Which of 10 crystals that contain sulfur has a minimum direct gap of 0.7 eV, within 0.1 eV? The minimum direct gap is calculated with HSE06+D3(BJ) in the unnamed plane-wave code, one candidate at a time. All calculations start from structures that had been relaxed with PBE.

The table below lists the mean atomic mass of every candidate, known beforehand.

```
candidate,structure,mean atomic mass (u)
Hf3TiS8,Pmm2,69.98
LaYTa2S8,Cm,70.52
ZrSO,P4/nmm,46.43
Nb2S5,C2,49.44
BaHfS3,P6_3/mmc,82.40
Cd3Hg2Se2S3,R3m,99.25
BaSnS3,P6_3/mmc,70.44
CdZnS2,R3m,60.48
LaLuTa2S8,Cm,77.69
LaScTa2S8,Cm,66.85
```

Guide for the search: in earlier results for crystals that contain sulfur, a higher mean atomic mass mostly came with a smaller minimum direct gap.

The calculation for LaScTa2S8, the first candidate, gives 1.7 eV.

The result is too high. With a higher mean atomic mass of 99.25 u, Cd3Hg2Se2S3 is next and gives 0.6 eV.

Its value matches the target of 0.7 eV within the tolerance, so this is the crystal we were looking for.